**Choosing the pressure for a target volume per atom in Na3ScI6 (Fm-3m)**

For Na3ScI6 (Fm-3m), we search for the pressure that gives a volume per atom of 39.616 Å³, with a tolerance of 0.600 Å³. The calculations use PET-MAD-S 1.6 in UPET. Calculations are limited to this set: 0, 1.5, 3, 4.5 and 6 GPa.

Starting at 1.5 GPa, we obtain 38.026 Å³.

We know that pressure lowers the volume per atom. With the current value too low, that points towards 0 GPa, and the run there gives 41.123 Å³. The target of 39.616 Å³ lies between the results for the neighbouring settings 0 GPa and 1.5 GPa, but neither result is within the tolerance. The closer of the two is 0 GPa, with 41.123 Å³. A straight line between the two results reaches 39.616 Å³ at about 0.7 GPa.